### Finding the pressure at which Zr2SN2 (P6_3/mmc) reaches a target volume per atom

Exercise: at which pressure does the volume per atom of Zr2SN2 (P6_3/mmc) reach 13.999 Å³, within 0.020 Å³? Calculations with PBEsol in VASP answer this. The available settings are limited to 0, 1.5, 3 and 4.5 GPa.

At 4.5 GPa, the first run gives 13.892 Å³. So far the result is too low, and pressure lowers the volume per atom. This points to 1.5 GPa, which gives 14.119 Å³. By a straight line through the last two runs, the target lies at about 3.1 GPa. Running 3 GPa, the closest available, yields 14.003 Å³. Close enough to 13.999 Å³, within the tolerance. Done.